Task: find which of 8 crystals of space group P3m1 had a density of 3.09 g/cm³, within 0.30 g/cm³. The density was calculated with PET-OMat-S in UPET, one candidate at a time. Before the runs, the mean atomic mass of all candidates was available, as follows.

\begin{tabular}{lr}
\hline
candidate & mean atomic mass (u) \\
\hline
Zn2CdHgS4 & 71.5 \\
NiCuRh & 75.0 \\
AlCoPt & 93.7 \\
GaIn2As3 & 87.4 \\
MgCd2Hg3Se6 & 110.4 \\
HfWB & 124.4 \\
SiSnP2 & 52.2 \\
ZnBeSe2 & 58.1 \\
\hline
\end{tabular}

For crystals of space group P3m1, earlier results showed mean atomic mass and density rising together: where the mean atomic mass was higher, the density was mostly higher as well. The candidates were chosen accordingly. The search began with ZnBeSe2. Result: 4.72 g/cm³. Above target, so the search went to SiSnP2, whose mean atomic mass of 52.2 u is lower. Result: 3.08 g/cm³. The value fell within the tolerance, so the search ended with this crystal.